### Target volume per atom: a search over crystals that contain cobalt

Target: a volume per atom of 13.50 Å³, within 0.10 Å³, among 16 crystals that contain cobalt. Candidates are computed one by one using MACE-MPA-0 in MACE.

The known mean atomic mass of each candidate:

| candidate | mean atomic mass (u) |
|---|---|
| CoWSi (P3_112) | 90.29 |
| CrCoAs2 (Pmc2_1) | 65.19 |
| TiCoSiGe (Pmn2_1) | 51.88 |
| Fe2CoRh (Heusler) | 68.38 |
| Al8CoNiCu4Pt2 (Fmm2) | 61.11 |
| Co2Si (P-62m) | 48.65 |
| Hf12CoAgBi4 (P-62m) | 174.70 |
| Al2CoNi2 (Imm2) | 46.06 |
| CoCu3 (P4/mmm) | 62.39 |
| CoCu2 (C2/m) | 62.01 |
| Co4Ir (I4/mmm) | 85.59 |
| Ti4Co7Si3Ge3 (R3m) | 53.30 |
| AlCo (P2_13) | 42.96 |
| InCo4Bi (P-6m2) | 93.26 |
| Co3Pd3Mo2 (Pmmm) | 85.99 |
| Nb3Co3Si2Ge (P-6) | 64.92 |

Following earlier results for crystals that contain cobalt, in which a higher mean atomic mass mostly came with a larger volume per atom, the choice is made accordingly. For Co2Si, the first candidate, the result is 11.13 Å³. Below the target, hence Co4Ir next, whose mean atomic mass of 85.59 u is higher. Result: 11.79 Å³. Too low. Next is InCo4Bi, with the higher mean atomic mass of 93.26 u, giving 14.55 Å³. Too high. Next is Co3Pd3Mo2, with the lower mean atomic mass of 85.99 u, giving 13.51 Å³. The target, 13.50 Å³, is met within tolerance, so the search ends with this crystal after four runs.